Screening crystals of space group Cm by minimum direct gap

Here is the search for a minimum direct gap of 5.12 eV, within 0.10 eV, among 9 crystals of space group Cm. The minimum direct gap was calculated for one candidate at a time, with r2SCAN in GPAW. The table below gives the mean nearest-neighbour distance for each candidate, taken from earlier calculations.

| candidate | mean nearest-neighbour distance (Å) |
|---|---|
| TaNbN2 | 2.209 |
| In8AsP7 | 2.558 |
| Ge3Sn2Se4S | 2.589 |
| Ge2Sb2Te3S2 | 2.601 |
| Mg2ZnCdSeS3 | 2.417 |
| Si5Ge6Pb | 2.422 |
| Mg3HgSe2S2 | 2.514 |
| Y2SiGeO7 | 1.785 |
| Zr2Sn2SeS7 | 2.553 |

I chose candidates with one trend in mind: in earlier results for crystals of space group Cm, those with a larger mean nearest-neighbour distance tend to have a smaller minimum direct gap.

Si5Ge6Pb was calculated first and gave a minimum direct gap of 0.22 eV.

The value falls short, which calls for a smaller mean nearest-neighbour distance. Y2SiGeO7, with 1.785 Å, gave 5.17 eV.

This crystal fits the target, so no further candidates needed checking.